Using r2SCAN in the unnamed code, we calculate the static permittivity of 12 crystals that contain sulfur one at a time until one comes to 19.8, within 0.4.

Earlier calculations give the following values of minimum direct gap for the candidates.

| candidate | structure | minimum direct gap (eV) |
|---|---|---|
| ZnCd3S4 | I-42m | 1.7 |
| Lu4S5O | C2 | 2.9 |
| MgZn3S4 | P-43m | 2.9 |
| LiBS2 | I-42d | 2.8 |
| In2TeS | Pmn2_1 | 1.6 |
| Be4CdSe2S3 | R3m | 2.6 |
| BaSrCu2S2F2 | P4mm | 2.0 |
| Zn3Cd2SeS4 | R3m | 1.7 |
| HfS2 | P2_1/c | 1.5 |
| Mg4Se3S | P-6m2 | 2.9 |
| Li2BeSnS4 | I-4 | 3.0 |
| Na2AlGaS4 | I-4 | 3.8 |

For crystals that contain sulfur, previous results suggest that the static permittivity is mostly lower where the minimum direct gap is larger. The choice is guided by this.

1. We calculate Na2AlGaS4 first and obtain 7.6.
2. That is too low, so next we take a crystal with a smaller minimum direct gap: BaSrCu2S2F2, whose minimum direct gap is 2.0 eV. It gives 13.0.
3. The value is below the target, so we turn to a crystal with a smaller minimum direct gap. For HfS2, at 1.5 eV, the result is 20.0.

So this crystal is the answer, matching 19.8 closely enough.